### A search among crystals that contain tin for a given effective electron mass

Among 10 crystals that contain tin, a crystal is sought whose effective electron mass lies within 0.04 mₑ of 0.28 mₑ. The effective electron mass is obtained candidate by candidate from PBEsol calculations in the unnamed plane-wave code. The table below records the band gap of the candidates, taken from earlier calculations.

```
candidate,band gap (eV)
ZrSi2SnO8 (P3m1),3.2
MgSn3O4 (P-1),1.0
Ti2SnPb3O9 (P4/mmm),1.7
SnTeO4 (Pnma),1.5
ZnSnPbSe4 (I-4),0.5
WSnO5 (Cm),2.1
CdSn5O6 (Cm),0.4
ZnCd3Sn2O8 (Pm),0.5
SnSeO4 (Pnma),2.7
Sn2Sb2O7 (Fd-3m),2.0
```

For crystals that contain tin, a larger band gap has mostly been accompanied by a larger effective electron mass in earlier results. This relation is used to direct the search.

1. The search started from ZrSi2SnO8, for which the calculated effective electron mass is 1.29 mₑ.
2. Because the result is too high, a candidate with a smaller band gap followed, namely MgSn3O4 with 1.0 eV. The calculated value is 0.46 mₑ.
3. Since the value exceeds the target, the next candidate was chosen with a smaller band gap. This is ZnSnPbSe4, at 0.5 eV, and the result was 0.73 mₑ.
4. For ZnSnPbSe4, the rule of thumb did not hold: the result moved away from the target. Evidently more than the band gap is involved, and the search proceeds. As the value is too high, the search moved to a smaller band gap, taking CdSn5O6 (0.4 eV). The outcome was 0.27 mₑ.

As this agrees with the target of 0.28 mₑ, the crystal in question is the one sought, found after four runs.